The aim here is to find the thickness of a film with (010) faces at which ZnCd3Te2Se2 (Cm) has an electron affinity of 3.58 eV, within 0.03 eV. The calculations use PBE in VASP. We only have calculations at 4.4, 6.6, 8.9 and 11.1 Å, so those are the settings to choose from.

A first calculation at 11.1 Å comes out at 4.16 eV. An extreme setting was tried first. The value there is too high. Only one direction is left open. Setting 6.6 Å is run next. It yields 3.95 eV. Right direction, too small a step. A run further along, at 4.4 Å, comes out at 3.59 eV. This lands within the tolerance around the target of 3.58 eV, so no further runs are needed.